Among 12 crystals that contain scandium, one with a Young's modulus of 53.1 GPa, to within 8.0 GPa, is sought. Each candidate is calculated in turn with SevenNet-0 in SevenNet. For each candidate, the volume per atom is known from earlier calculations:

```
candidate   structure  volume per atom (Å³)
Sc2GaInN4      P4/mmm                  11.6
YScN2            P3m1                  15.6
ScMnNi2P2      Pmn2_1                  12.8
ScGa3N4         Pm-3m                  10.3
ScAlGa6O12         P1                  11.1
ScNi2Ge2       I4/mmm                  15.1
Sc3GaInN5          Cm                  11.5
YSc4N5           R-3m                  12.2
ScTa2FeO8        Imm2                  11.8
ScIn3O6            R3                  13.0
Sc2TaNbO8        Pmmm                  12.3
ScGeSbTe4        Cccm                  31.0
```

The choice among crystals that contain scandium is guided by earlier results. Within crystals that contain scandium, a larger volume per atom mostly comes with a lower Young's modulus.

A first calculation for ScGa3N4 yields 310.5 GPa.

Since the value is above the target, ScGeSbTe4 is chosen for its larger volume per atom of 31.0 Å³. Its result is 51.8 GPa.

This is the crystal that was looked for, and the search ends.